The question is at which biaxial strain in the (001) plane the volume per atom of PdPtSi2 (Pmn2_1) reaches 14.13 Å³, within 0.02 Å³. Calculations with LDA in VASP answer it. We can run calculations at the following settings only: -3, -2, -1 and 0 %.

At 0 %, the first run gives 14.55 Å³. The current value is too high. From physics, stretching a crystal usually gives it more volume. The search therefore moves to −2 %. This run gives 14.27 Å³. The last two runs define a straight line. That line meets the target at about −3.0 %. The next run is at the nearest available setting, −3 %, and gives 14.13 Å³. The result lies within the tolerance. The search took three runs in total.

The following table collects every run described so far. The rows follow the order of the calculations.

| strain (%) | volume per atom (Å³) |
|---|---|
| 0 | 14.55 |
| −2 | 14.27 |
| −3 | 14.13 |